## Finding the pressure that gives GaAs (wurtzite) the wanted maximum zone-centre phonon frequency without LO shift

At which pressure does the maximum zone-centre phonon frequency without LO shift of GaAs (wurtzite) reach 263.07 cm⁻¹, within 0.50 cm⁻¹? To answer this, we ran PBE calculations in GPAW. Keep in mind that results exist only at 0, 0.5, 1 and 2 GPa.

We start at 0 GPa, which gives 258.10 cm⁻¹. At the end of the range, the first run gave a value that is too low. That leaves settings on one side only. Next is 1 GPa, which gives 263.06 cm⁻¹. This hits the target. The setting is 1 GPa, with a value of 263.06 cm⁻¹, found in two runs.